We ask at which biaxial strain in the (0001) plane the minimum direct gap of InAlN2 (P3m1) reaches 0.776 eV, within 0.007 eV. PBEsol calculations in VASP 6.6.1 answer this. Calculations are available only at 0, +1.5, +3 and +4.5 %.

Run one uses 0 % and gives 0.632 eV.

The search began at an end of the available settings. That result falls short of the target. The next candidate is +1.5 %, on the only side left. It yields 0.706 eV.

A linear estimate from the last two runs gives about +2.9 %. We run at +3 %, the closest setting, and obtain 0.752 eV.

This moves toward the target but falls short. At +4.5 %, further on, the result is 0.776 eV.

It matches the target of 0.776 eV within the tolerance. No further runs are needed.